Find one of 12 crystals of space group C2/m whose mean nearest-neighbour distance is 2.758 Å, within 0.030 Å. You compute the candidates one after another using r2SCAN+SOC in the unnamed code.

The mean atomic mass is known for all candidates and appears in the following table.

```
candidate,mean atomic mass (u)
W2MoSi6,70.24
Sn6Te5Se,119.10
InAg,111.34
HfZn3Al2Ga,71.19
Mg6Te5Se,71.90
Ta2O5,63.13
Na7Ag2P3,39.13
Si4Sn,46.21
Zn6Te5Se,92.44
ZrIn2F6,48.32
MoP2,52.63
Si4Ge,36.99
```

Past results for crystals of space group C2/m guide the search. In these crystals a higher mean atomic mass mostly means a larger mean nearest-neighbour distance.

You start with Si4Sn, which gives 2.393 Å. Too low, so you choose Mg6Te5Se, whose mean atomic mass is higher at 71.90 u. The calculation gives 2.866 Å. Joining the last two results by a straight line, you expect the target at a mean atomic mass of about 66.03 u. You pick Ta2O5, at 63.13 u, and get 1.867 Å. The last two points suggest, on a straight line, a mean atomic mass of roughly 70.95 u. Among the remaining crystals HfZn3Al2Ga is closest, at 71.19 u. Its result is 2.760 Å. The value is close enough to 2.758 Å, so this crystal is the answer.